## Adjustment of thickness of a film with (100) faces to set the ionisation energy of NaLiGa2Te4 (I-4)

Target: ionisation energy of NaLiGa2Te4 (I-4) equal to 5.31 eV ± 0.01 eV, varying the thickness of a film with (100) faces. Method: r2SCAN, run in GPAW. Before the calculations reported here, each structure was relaxed using PBEsol. The set of permitted settings is restricted to 6.8, 10.1, 13.5 and 16.9 Å.

Starting at 10.1 Å, the result is 5.45 eV.

The value is above the target. To find which way the setting must move, a second run is made at 6.8 Å, which gives 5.31 eV.

The result lies within the tolerance, so the search ends here.